We calculate the formation energy of 9 crystals of space group P4/mmm that contain palladium one by one with PET-OMAD-S in UPET 0.3.1 until one lands within 0.010 eV/atom of -0.422 eV/atom. We already know the volume per atom of each candidate from earlier calculations, listed here.

```
candidate	volume per atom (Å³)
Mg2ZnPd	16.3
Y2InPdSn4	22.9
Y2InPdPb4	24.7
Li2PdBr4	24.8
Y2InPdGe4	19.3
Y2InPdSi4	18.2
NaScPd2	18.4
PdPt	14.7
Ag2PdBr4	24.7
```

Earlier results show a trend within crystals of space group P4/mmm that contain palladium. A larger volume per atom mostly comes with a lower formation energy, which points to the next candidate. The first calculation, for Y2InPdGe4, returns a formation energy of -0.572 eV/atom. To raise the value, we pick a crystal with a smaller volume per atom, Mg2ZnPd at 16.3 Å³. It gives -0.415 eV/atom. The result lies within the tolerance, so this is the crystal we look for, found after two runs.